Which of these 12 crystals that contain gallium has a minimum direct gap of 1.90 eV, to within 0.07 eV? We work through them one at a time with r2SCAN+rVV10 in VASP 6.6.1.

For each candidate, the volume per atom is known from earlier calculations and is given in the following table.

| candidate | volume per atom (Å³) |
|---|---|
| Ga2SbAs (Pmn2_1) | 25.429 |
| Ga2InAs3 (P3m1) | 24.392 |
| Al2GaP3 (Imm2) | 20.292 |
| Ga3AsP2 (I-4m2) | 20.862 |
| GaIn2N3 (Cmcm) | 13.472 |
| GaInSe2 (P6_3mc) | 27.021 |
| GaInTe2 (P-6m2) | 33.233 |
| Al5GaP6 (P-4m2) | 20.342 |
| GaAlP2 (R3m) | 20.247 |
| GaBAsN (Amm2) | 16.345 |
| GaInTe2 (P-3m1) | 33.210 |
| GaInP2 (P3m1) | 22.730 |

To pick candidates we lean on earlier results for crystals that contain gallium: those with a larger volume per atom mostly have a smaller minimum direct gap. We start with GaInSe2, which gives 0.91 eV. That is too low, so next we take a crystal with a smaller volume per atom: GaAlP2, whose volume per atom is 20.247 Å³. It gives 2.30 eV. Drawing a straight line through the last two points, we expect the target near a volume per atom of 22.196 Å³. So we take GaInP2 (22.730 Å³) and get 1.04 eV. From the two latest results, a straight line gives a volume per atom of roughly 21.035 Å³. Among those left, Ga3AsP2 is nearest with 20.862 Å³, and its result is 1.73 eV. Fitting a straight line to the last two results gives an estimated volume per atom of 20.402 Å³. Al5GaP6, at 20.342 Å³, is the best match left. It yields 1.84 eV. That is within the tolerance, so this is the crystal we were looking for.